Searching crystals that contain lanthanum for a target band gap

Search over 15 crystals that contain lanthanum. Target band gap: 2.429 eV within 0.200 eV. Each candidate is a separate LDA (VWN) calculation in FLEUR. The input structures had been relaxed with PBE first.

Candidates and their known mean atomic mass:

| candidate | mean atomic mass (u) |
|---|---|
| LaO (rock salt) | 77.5 |
| La3YO6 (R-3) | 60.2 |
| LaScAl2O6 (Imm2) | 33.4 |
| SrLaInO4 (I4mm) | 57.9 |
| La2MoSbSe2 (P-4m2) | 108.9 |
| LaIrGe3 (I4mm) | 109.8 |
| LaAlO3 (R-3c) | 42.8 |
| La2MoSbTe2 (P-4m2) | 125.1 |
| La3Sn (Cu3Au type) | 133.9 |
| LaYO3 (P3m1) | 55.2 |
| LaZnSbO (P4/nmm) | 85.5 |
| LaMnFe (Imma) | 83.2 |
| LaLuSO2 (P3m1) | 75.6 |
| LaLu2ScO6 (P3m1) | 63.0 |
| LaScAlBiO6 (R3) | 51.6 |

Known trend for crystals that contain lanthanum: as mean atomic mass rises, band gap mostly falls. The choice of candidates follows this. First: LaIrGe3. Result: 0.000 eV. Too low. So the next pick has a lower mean atomic mass. LaLu2ScO6, with 63.0 u, gives 3.397 eV. Linear estimate: mean atomic mass about 76.3 u. Closest left: LaLuSO2, at 75.6 u. Value: 2.553 eV. This crystal fits. The search is complete after three runs.